From a set of 13 films with (100) faces that contain arsenic, a crystal with an ionisation energy of 3.26 eV, within 0.09 eV, is to be found. For this, PBEsol calculations in the unnamed plane-wave code are carried out on one candidate after another.

For each candidate, the mean nearest-neighbour distance has already been calculated. The values are as follows.

```
candidate        crystal structure                    film  mean nearest-neighbour distance (Å)
Al2InAs2P(100)               I-4m2                   6.1 Å                               2.4440
Al5As2P3(100)                 Imm2                   7.9 Å                               2.3567
Ca4As2O(100)                I4/mmm                   4.5 Å                               2.5412
KAg2AsO4(100)                I-42m                   5.9 Å                               1.9502
Ga5Sb3As2(100)                Imm2                   8.4 Å                               2.5180
LiMgAs(100)                 P4/nmm                   7.9 Å                               2.5213
Ga2InAs3(100)                 Imm2                   4.1 Å                               2.4339
In3SbAsP(100)                 Imm2                   8.7 Å                               2.6126
CuAsS(100)                    Pnma                   5.6 Å                               2.2192
Ba2MgAs2(100)               Cmc2_1                   9.1 Å                               2.8344
PaSbAs(100)                      –  9 Å, As at the surface                               2.8735
KNa2AsO4(100)                I-42m                  14.3 Å                               1.9683
Al2CuAsSe2(100)              I-4m2                   3.9 Å                               2.3751
```

In earlier results for films with (100) faces that contain arsenic, the mean nearest-neighbour distances and ionisation energies mostly move in opposite directions: a larger mean nearest-neighbour distance goes with a lower ionisation energy. The search draws on this.

Beginning with CuAsS(100), the calculation yields an ionisation energy of 4.57 eV. This is above the target, so a crystal with a larger mean nearest-neighbour distance is taken next. The choice is Ca4As2O(100), whose mean nearest-neighbour distance is 2.5412 Å, and it gives 3.21 eV. The crystal thus meets the target of 3.26 eV, and the search concludes.